Here is how I searched the 12 crystals that contain nitrogen for one with an effective electron mass of 0.63 mₑ, to within 0.04 mₑ. Each effective electron mass was calculated separately with PBE+D3(BJ) in Quantum ESPRESSO. Each candidate's minimum direct gap was already available from earlier calculations, and the table below lists them.

```
candidate,structure,minimum direct gap (eV)
AlB7N8,Cm,2.042
Al2PN,P-6m2,0.639
AlBN2,P-3m1,2.143
LiPNF,R3m,2.147
Al2B2PN3,Pmm2,1.154
Al2BAsN4,Cm,1.808
LiSbNF,R3m,2.197
Al3B5N8,Pm,2.089
LiAsNF,R3m,2.408
Al2B4SbN5,Amm2,0.640
InBAsN,P-6m2,0.700
LiBiNF,R3m,1.738
```

Among crystals that contain nitrogen, a larger minimum direct gap has mostly gone with a larger effective electron mass in earlier results, which helped decide which candidate to try.

1. The first candidate was Al2BAsN4, with an effective electron mass of 1.09 mₑ.
2. This was too high, which called for a smaller minimum direct gap. I chose Al2B2PN3 at 1.154 eV, and the result was 0.36 mₑ.
3. The value fell short, so I went on to LiBiNF, whose minimum direct gap of 1.738 eV is larger. It came out at 0.66 mₑ.

That matches 0.63 mₑ, so this crystal is the one the search was after.